### Finding the biaxial strain in the (001) plane that gives ZnTe (zinc blende) a chosen mean nearest-neighbour distance

Using SIESTA with PBE+D3, we search for the biaxial strain in the (001) plane at which ZnTe (zinc blende) reaches a mean nearest-neighbour distance of 2.685 Å, within 0.001 Å. Calculations are available only at the following settings: 0, +0.75, +1.5 and +2.25 %.

Our starting point is 0 %, which gives 2.669 Å.

The value so far is too low. Since stretching a crystal usually moves its atoms apart, the next setting should lie on the side this indicates, so we try +0.75 %. It gives 2.675 Å.

Taking the last two runs and joining them with a straight line, we expect the target at roughly +2.00 %. The closest available setting, +2.25 %, gives 2.685 Å.

The result lies within the tolerance, so no further runs are needed.